## Locating a target ionisation energy among films with (100) faces

This search covers 15 films with (100) faces, and the aim is an ionisation energy of 8.4 eV within 0.2 eV. Candidates are calculated one by one with PBEsol in GPAW.

Listed below is the band gap of every candidate, as obtained in earlier calculations.

| candidate | crystal structure | film | band gap (eV) |
|---|---|---|---|
| NaZnP(100) | P4/nmm | 10.0 Å | 0.59 |
| Zn3SeS2(100) | Imm2 | 7.7 Å | 2.27 |
| SnPb2TeSe2(100) | Immm | 4.3 Å | 0.55 |
| Na2MgCl4(100) | Pbam | 17.2 Å | 3.98 |
| ZrGeO4(100) | I-4m2 | 5.7 Å | 2.65 |
| Sc3InN4(100) | I4/mmm | 4.5 Å | 1.38 |
| KHS(100) | P2_1/m | 8.4 Å | 3.00 |
| NaLiGa2Te4(100) | I-4 | 13.5 Å | 1.51 |
| Al4GaSb5(100) | Imm2 | 8.7 Å | 0.65 |
| SiO2(100) | – | 10 Å, O at the surface | 4.60 |
| AlGa2As3(100) | Imm2 | 8.1 Å | 0.98 |
| SnO2(100) | rutile | 9.5 Å | 1.65 |
| GeO2(100) | P4_2/mnm | 8.8 Å | 2.13 |
| SiGe5(100) | Imm2 | 4.0 Å, H-capped | 1.92 |
| TaBiTe4(100) | Pmn2_1 | 3.9 Å | 1.80 |

The choice draws on earlier results for films with (100) faces: those with a larger band gap mostly show a higher ionisation energy.

The first candidate is AlGa2As3(100), with an ionisation energy of 5.1 eV.

This is too low, so a crystal with a larger band gap is next: KHS(100), with 3.00 eV. It gives 4.4 eV.

Contrary to expectation, the value for KHS(100) is further from the target, showing that the band gap is not the only factor. The search continues from here. With the result too low, SiO2(100) is chosen for its larger band gap of 4.60 eV. It yields 8.6 eV.

That value lies close enough to 8.4 eV, and this crystal ends the search after three runs.